# Screening of films with (11-20) faces that contain hafnium by work function

Target: work function of 3.175 eV, within 0.030 eV, among 11 films with (11-20) faces that contain hafnium. Method PBE, program GPAW, one candidate per run.

The table below lists the mean nearest-neighbour distance for each candidate, as obtained in earlier calculations.

| candidate | crystal structure | film | mean nearest-neighbour distance (Å) |
|---|---|---|---|
| Hf(11-20) | hcp | 9.6 Å | 3.035 |
| LiHfGa(11-20) | P-6m2 | 4.4 Å | 2.915 |
| HfSiC2(11-20) | P3m1 | 5.0 Å | 1.954 |
| HfSi(11-20) | NiAs type | 3.7 Å | 2.634 |
| Zr3Hf2Fe(11-20) | – | 10 Å, Fe at the surface | 2.742 |
| ZrHf(11-20) | – | 10 Å, Hf at the surface | 3.044 |
| Zr3Hf2Al(11-20) | – | 10 Å, Al at the surface | 3.004 |
| Zr3Hf2Ga(11-20) | – | 10 Å, Ga at the surface | 2.977 |
| Hf5Ta2Nb3C10(11-20) | – | 8 Å, Ta at the surface | 2.178 |
| ZrHf2(11-20) | – | 10 Å, Zr at the surface | 3.053 |
| Hf5Nb3W2C10(11-20) | – | 8 Å, W at the surface | 2.151 |

Earlier results for films with (11-20) faces that contain hafnium show that those with a larger mean nearest-neighbour distance mostly have a smaller work function. This trend, which holds for films with (11-20) faces that contain hafnium, was used to guide the choice. Zr3Hf2Ga(11-20) is calculated first: 3.594 eV. Above target, hence a candidate with a larger mean nearest-neighbour distance: ZrHf2(11-20) (mean nearest-neighbour distance 3.053 Å) gives 3.083 eV. A straight line through the last two results puts the target at a mean nearest-neighbour distance of about 3.039 Å. Of those left, Hf(11-20) comes nearest (3.035 Å) and gives 3.182 eV. This matches the target within the tolerance, and the search ends with this crystal.